Among 10 crystals that contain titanium, a crystal with a band gap of 3.9 eV is sought, with a tolerance of 0.1 eV. Each candidate is calculated in turn, using LDA+U in SIESTA. The crystal structures had been relaxed with PBEsol before these calculations.

The table below gives the known mean atomic mass for every candidate.

\begin{tabular}{lrr}
\hline
candidate & structure & mean atomic mass (u) \\
\hline
TiSnPb2O6 & Pmm2 & 67.7 \\
Ti2SiO6 & C222 & 24.4 \\
ZrTiO4 & R-3m & 33.8 \\
Ba2ZrTiO6 & P4mm & 51.0 \\
TiPbSO2 & Pmm2 & 63.8 \\
Ba2TiSnO6 & Pmm2 & 53.7 \\
ZrTiO4 & I4\_1md & 33.8 \\
BaSrZrTiO6 & Pmm2 & 46.0 \\
Sr2ZrTiO6 & Fm-3m & 41.0 \\
TiO2 & P3\_121 & 26.6 \\
\hline
\end{tabular}

Earlier results for crystals that contain titanium point to a relation between mean atomic mass and band gap. A higher mean atomic mass mostly comes with a smaller band gap. The search is guided by this relation.

TiPbSO2 is calculated first. The result is 0.5 eV. Since the result is too low, Ti2SiO6 is chosen next for its lower mean atomic mass of 24.4 u. It yields 3.9 eV. The result meets the target of 3.9 eV within the tolerance. This crystal is the one sought, and the search ends after two runs.